**Dependence of the band gap of AlPO4 (P3_121) on biaxial strain in the (11-20) plane**

A series of PBE+D3 calculations with GPAW was used to identify the biaxial strain in the (11-20) plane at which the band gap of AlPO4 (P3_121) comes to 6.020 eV, within 0.004 eV. All structures used here were relaxed beforehand with r2SCAN. Calculations are available only at the following settings: -2.4, -1.6, -0.8 and 0 %.

The search started at −1.6 % with a result of 5.997 eV. This is too low, and since the direction of change is not yet known, a second run was made at −2.4 %. It gives 6.019 eV. The result is within the tolerance, so no further runs were required.